Strain along [11-20] under uniaxial stress required for a given minimum direct gap in WS2 (P6_3/mmc)

Task: find the strain along [11-20] under uniaxial stress at which WS2 (P6_3/mmc) has a minimum direct gap of 1.77 eV (tolerance 0.01 eV). Calculations are run with rVV10 in VASP 6.6.1. Calculations can be carried out at -2.25, -1.5, -0.75 and 0 % and at no other settings.

Starting at 0 %, a value of 1.69 eV is found. With the first value too low and the first setting already at the edge of the range, all remaining candidates lie on one side. The run at -1.5 % followed, giving 1.77 eV. The value is within the tolerance, and the search was stopped here, after two runs.